Using PBEsol in VASP 6.6.1, we searched for the strain along [0001] under uniaxial stress giving a volume per atom of 9.566 Å³ for ScAl2GaO6 (R3), to within 0.004 Å³. The available runs covered 0, +0.5, +1 and +1.5 % and no other settings.

A first run at +1 % gave 9.535 Å³. So far the value had been too low. As stretching a crystal usually gives it more volume, the search continued at +1.5 %, where the result was 9.564 Å³. This was within the tolerance, and the search ended after two runs.